# Searching crystals that contain copper for a target mean nearest-neighbour distance

The goal is a crystal with a mean nearest-neighbour distance of 2.670 Å, within 0.030 Å. The candidates are 9 crystals that contain copper. We compute them one after another with r2SCAN in VASP 6.6.1. The following table gives the known mean atomic mass for all candidates.

| candidate | mean atomic mass (u) |
|---|---|
| Ga2CuAgSe4 (I-42m) | 78 |
| Y2AlCu3O6 (C2/m) | 41 |
| LiCuCl2 (R-3m) | 35 |
| NiCuPdSn (F-43m) | 87 |
| Cu2GeSnP4 (I-4) | 55 |
| Cu2Ge (antifluorite) | 67 |
| Cu2H3ClO3 (R-3m) | 24 |
| TaAl5CuMo (P4/mmm) | 59 |
| NaCuBr2 (R-3m) | 62 |

In earlier results for crystals that contain copper, a higher mean atomic mass usually accompanies a larger mean nearest-neighbour distance. Candidates are chosen with this in mind.

We compute Y2AlCu3O6 first and obtain 1.912 Å. Since the value is below the target, we try Ga2CuAgSe4, with a higher mean atomic mass of 78 u. This gives 2.442 Å. The value lies below the target, so we move to a higher mean atomic mass. NiCuPdSn has 87 u and gives 2.650 Å. With this result inside the tolerance, the search identifies this crystal and stops.